## Identification of a crystal with a specified surface energy among films with (110) faces

Among 13 films with (110) faces, a crystal with a surface energy of 0.7 J/m² ± 0.1 J/m² is sought. Candidates are calculated one after another using CP2K at the rev-vdW-DF2 level.

Values of mean nearest-neighbour distance from earlier calculations are given for all candidates in the following table.

```
candidate       crystal structure    film  mean nearest-neighbour distance (Å)
HfPdBi(110)                  I4mm   7.2 Å                                2.805
WSiGe(110)                   I4mm  13.8 Å                                2.577
YSc2In2N5(110)               C2/m   9.4 Å                                2.156
W(110)                        bcc   8.9 Å                                2.684
InP(110)                rock salt   7.8 Å                                2.666
CaHg(110)               CsCl type   7.9 Å                                3.221
TiNbGa2(110)                 Pmmm   9.1 Å                                2.739
MgO(110)                rock salt   7.4 Å                                2.072
HfTiN2(110)                P4/mmm   4.4 Å                                2.115
ZnTe(110)             zinc blende   4.3 Å                                2.609
Hf2CN(110)                 P4/mmm   4.5 Å                                2.217
Ti2AlCu(110)                 Pmmm   4.6 Å                                2.575
CaCl2(110)               fluorite  11.7 Å                                2.830
```

In earlier results for films with (110) faces, the mean nearest-neighbour distance and the surface energy mostly move in opposite directions: a larger mean nearest-neighbour distance goes with a lower surface energy. This trend is used in selecting the next candidate.

1. A first calculation for Hf2CN(110) gave a surface energy of 2.1 J/m².
2. Since the value was above the target, W(110) was tried next, with a larger mean nearest-neighbour distance of 2.684 Å. The result was 3.6 J/m².
3. The result for W(110) moved away from the target, contrary to the rule of thumb, so the mean nearest-neighbour distance is evidently not the only factor. The search continues. To bring the value down, the search moved to a larger mean nearest-neighbour distance: CaHg(110), with 3.221 Å, gave 0.7 J/m².

The result lies within the tolerance, and the crystal is taken as the one that was looked for.